This entry records the search for the strain along [100] under uniaxial stress at which the volume per atom of Sr2RuSnO6 (I4/m) reaches 13.294 Å³, within 0.010 Å³. Each run is a MACE-MPA-0 calculation performed in MACE 0.3.16. Calculations are available only at the following settings: -2.4, -1.2, 0, +1.2 and +2.4 %.

The initial setting is 0 %, and the corresponding result is 13.238 Å³.

So far the result is too low. It is known that stretching a crystal usually gives it more volume. The search therefore moves to +1.2 %, which yields 13.301 Å³.

The deviation from the target is within the tolerance, and the search stops here.